For Sc2SeO2 (I4/mmm), the pressure is varied until the density equals 4.8 g/cm³ within 0.1 g/cm³. All runs use PBEsol in the unnamed plane-wave code. Runs are restricted to the settings 0, 5, 10 and 15 GPa.

The first run is made at 0 GPa. Result: 4.6 g/cm³.

So far the result is too low. It is known that pressure raises the density. The next setting was therefore 10 GPa, which gave 5.0 g/cm³.

A straight line through the last two runs reaches the target at about 5.0 GPa. The nearest available setting, 5 GPa, gives 4.8 g/cm³.

The target of 4.8 g/cm³ is met within the tolerance. The search is complete after three runs.